Which biaxial strain in the (0001) plane gives Lu4Ti3O12 (R-3) a density of 8.31 g/cm³, within 0.01 g/cm³? We answer this with SevenNet-0+D3(BJ) calculations in SevenNet 0.13.0. Here the calculation accepts only a few settings, namely -3, -2, -1 and 0 %.

The first run, at 0 %, gives 8.27 g/cm³. The last value is too low, and stretching a crystal usually lowers its density. So we step to −1 %, where the calculation returns 8.31 g/cm³. The result matches 8.31 g/cm³ within the tolerance, which ends the search.